A target change in volume per atom among point defects in crystals that contain tellurium

Among 11 point defects in crystals that contain tellurium, we look for one with a change in volume per atom of 4.712 %, to within 0.100 %. Candidates are calculated one after another with PBE+D3(BJ) in VASP 6.6.1. From earlier calculations, the distance to the site's neighbours of every candidate is known. The values are:

| candidate | crystal structure | defect | mean distance to neighbours (Å) |
|---|---|---|---|
| ZrSnTeSe3 | P3m1 | Bi-doped, cell of 24 atoms | 2.856 |
| YBiTe3 | R3m | 16.7% I, +0.8% biaxial strain in the (0001) plane | 3.661 |
| Hf4Te3Se5 | Cm | 20% P | 2.561 |
| MoTeSe | P-3m1 | Bi-doped, cell of 24 atoms | 2.836 |
| PtTeS | P-3m1 | Bi-doped, cell of 24 atoms | 2.777 |
| Pt2TeSeS2 | Pm | I-doped, cell of 24 atoms | 2.733 |
| Ta2W2TeSe7 | Cm | I-doped, cell of 24 atoms | 2.775 |
| Mo2TeS3 | Imm2 | Sb-doped, cell of 24 atoms | 2.781 |
| Zr2Hf3Te5S5 | P3m1 | 25% Sc | 2.482 |
| Ga3InTe4 | P3m1 | 16.7% Si | 2.575 |
| ZrTeSe | P-3m1 | Cl-doped, cell of 24 atoms | 2.688 |

Within point defects in crystals that contain tellurium, earlier results show that candidates with a larger distance to the site's neighbours mostly have a larger change in volume per atom. The next candidate is chosen accordingly.

1. We start with Ga3InTe4 with 16.7% Si. The result is -0.277 %.
2. Since the value is below the target, we move to a larger distance to the site's neighbours and take YBiTe3 with 16.7% I, whose distance to the site's neighbours is 3.661 Å. The result is 4.772 %.

This is the crystal that was looked for. The search took two runs.